# Candidates among films with (010) faces for a wanted minimum direct gap

Here is how I searched 12 films with (010) faces for a minimum direct gap of 0.7 eV, within 0.1 eV. The runs used PBE in GPAW 26.7.0, one candidate at a time.

Below is what earlier calculations give for the mean nearest-neighbour distance of each candidate.

| candidate | crystal structure | film | mean nearest-neighbour distance (Å) |
|---|---|---|---|
| Ga2Se3(010) | Cc | 12.0 Å | 2.401 |
| Al2In2BP5(010) | Cm | 3.8 Å | 2.189 |
| KYC4(010) | C2/m | 9.7 Å | 1.749 |
| CuAgS(010) | Cmcm | 10.3 Å | 2.288 |
| Ga2S3(010) | Cc | 9.8 Å | 2.266 |
| ZrHfSe4(010) | P2_1/m | 4.0 Å | 2.543 |
| YTaO4(010) | P2/c | 16.6 Å | 1.978 |
| ZrHf2TiO8(010) | Cmm2 | 10.2 Å | 1.995 |
| Zn3CdHg2Se6(010) | Cm | 19.0 Å | 2.515 |
| Al3AsP2(010) | Imm2 | 5.9 Å | 2.377 |
| NbAlO4(010) | Cmmm | 6.6 Å | 1.893 |
| Au2S3(010) | Fdd2 | 7.2 Å | 2.324 |

The choice follows a trend seen for films with (010) faces: where the mean nearest-neighbour distance is larger, the minimum direct gap is mostly smaller.

The first candidate was ZrHf2TiO8(010). Its minimum direct gap came out at 1.7 eV. Too high. Next was Ga2S3(010), with a larger mean nearest-neighbour distance of 2.266 Å. The result was 1.8 eV. That didn't follow the rule. The result for Ga2S3(010) moved away from the target, so more than mean nearest-neighbour distance matters here. I kept going. Since the result is above the target, the next candidate should have a larger mean nearest-neighbour distance. We choose Zn3CdHg2Se6(010) (2.515 Å), which gives 0.7 eV. That matches 0.7 eV within the tolerance. This is the one. It took three runs.